**Selection of a crystal from crystals of space group Pm-3m for a set longitudinal speed of sound**

To identify which of 12 crystals of space group Pm-3m had a longitudinal speed of sound of 4.7 km/s within 0.2 km/s, the candidates were calculated individually with PBE in GPAW.

Earlier calculations had already provided the mean nearest-neighbour distance for each candidate, as shown below.

\begin{tabular}{lr}
\hline
candidate & mean nearest-neighbour distance (Å) \\
\hline
Mg3ZnO4 & 2.14 \\
CsK3Cl4 & 3.30 \\
GePb3Se4 & 3.05 \\
Mg8Si3Sn & 2.79 \\
Ba4TeSe3 & 3.39 \\
ScAl3N4 & 2.11 \\
Sc3PbSe4 & 2.84 \\
CdPb3Se4 & 3.05 \\
CeB6 & 1.83 \\
Sc3AlSi & 2.69 \\
LuTi3H8 & 1.96 \\
Ge3PbSe4 & 2.91 \\
\hline
\end{tabular}

In earlier results for crystals of space group Pm-3m, crystals whose mean nearest-neighbour distance was larger mostly had a lower longitudinal speed of sound. Candidates were chosen with this in mind.

Starting with Mg8Si3Sn, the calculation gave 6.4 km/s.

Being too high, the result led to the choice of GePb3Se4, a crystal with a larger mean nearest-neighbour distance of 3.05 Å, which yielded 3.4 km/s.

A linear estimate based on the last two results gave a mean nearest-neighbour distance of about 2.94 Å. The candidate Ge3PbSe4, with 2.91 Å, was closest and resulted in 4.1 km/s.

By a linear estimate from the two latest results, the target corresponds to a mean nearest-neighbour distance of about 2.79 Å. The closest remaining candidate, Sc3PbSe4 at 2.84 Å, yielded 4.4 km/s.

The search, which comprised four runs in total, did not produce the wanted crystal. Its guiding rule and the results obtained up to that point required a mean nearest-neighbour distance from 2.79 Å to 2.84 Å, and no remaining candidate met this condition. The nearest result, 4.4 km/s, belonged to Sc3PbSe4.